**Crystals of space group P4/mmm that contain iridium: locating a target elastic constant C12**

The target is an elastic constant C12 of 235.4 GPa, within 5.0 GPa, among 8 crystals of space group P4/mmm that contain iridium. Each candidate is calculated in turn with SevenNet-0, using SevenNet 0.13.0. Earlier calculations give the formation energy of each candidate, as listed below.

```
candidate,formation energy (eV/atom)
TaCo2Ir,-0.3525
MnAl2Ir,-0.6479
Sr2IrSnO6,-1.8682
Ti2Ta2NbIr5,-0.6756
Al2CuIr,-0.6443
Al2CuIrRu2,-0.3716
Sr2ZrIrO6,-2.3897
Al2RhIr,-1.0199
```

Within crystals of space group P4/mmm that contain iridium, earlier results link a higher formation energy to a higher elastic constant C12 in most cases, which guides the choice of candidates.

A first calculation, for Al2RhIr, yields 202.2 GPa. With the result too low, MnAl2Ir is chosen for its higher formation energy of -0.6479 eV/atom. It returns 115.6 GPa. MnAl2Ir does not follow the rule of thumb: its result lies further from the target. The formation energy is only part of the picture. Since the result falls short of the target, TaCo2Ir follows, its formation energy being higher at -0.3525 eV/atom. The result is 232.5 GPa. Here the crystal that was looked for is found, and no further candidates are needed.